**Data on AlGaPN (R3m): density versus pressure**

Calculations with PBE in VASP were used to determine at which pressure the density of AlGaPN (R3m) comes to 3.77 g/cm³, within 0.02 g/cm³. Runs are available at 0, 2.5, 5 and 10 GPa and at no other settings, which means the setting in question can only be one of these.

The initial run is made at 0 GPa and gives 3.69 g/cm³. It is known that pressure raises the density. With the current value too low, this pointed the search toward 5 GPa, and the run there gave 3.86 g/cm³. Drawing a straight line through the two most recent points puts the target at roughly 2.4 GPa, and the run at 2.5 GPa, the nearest available setting, yields 3.78 g/cm³. Since the value is within the tolerance, the search ends at this run, having used three runs in total.

For reference, the runs discussed so far are listed below in chronological order.

| pressure (GPa) | density (g/cm³) |
|---|---|
| 0 | 3.69 |
| 5 | 3.86 |
| 2.5 | 3.78 |